# Selecting among crystals of space group P1 by band gap

The aim is to find, among 11 crystals of space group P1, one whose band gap equals 2.08 eV within 0.10 eV. Candidates are calculated one at a time with HSE06@PBE, using GPAW 26.7.0. The calculations start from structures previously relaxed with PBEsol. The table below gives the known mean atomic mass for every candidate.

```
candidate       mean atomic mass (u)
Al3GaIn4As4P4                   64.6
SiGe2SnO8                       35.0
K3Ba2NaSn2O8                    48.8
CdHg5Te6                       156.7
AlGa7C2O8                       37.1
Al3Ga2InAs2P4                   50.7
Ga6Sb2As3P                      76.5
BaPb2As2O8                      63.8
GeSeS                           61.2
Al3Ga5Te2Se2S4                  60.7
HfSi4GeN8                       34.0
```

Earlier results for crystals of space group P1 show that those with a higher mean atomic mass mostly have a smaller band gap. This guides the choice of candidates.

1. The calculation begins with HfSi4GeN8 and yields 3.85 eV.
2. This is above the target, so a crystal with a higher mean atomic mass is next: Ga6Sb2As3P, with 76.5 u. It gives 0.96 eV.
3. Drawing a straight line through the last two points gives a mean atomic mass of about 60.0 u for the target. Al3Ga5Te2Se2S4, with 60.7 u, is the nearest of those left and gives 2.00 eV.

The search is thus complete after three runs, with this crystal as the result.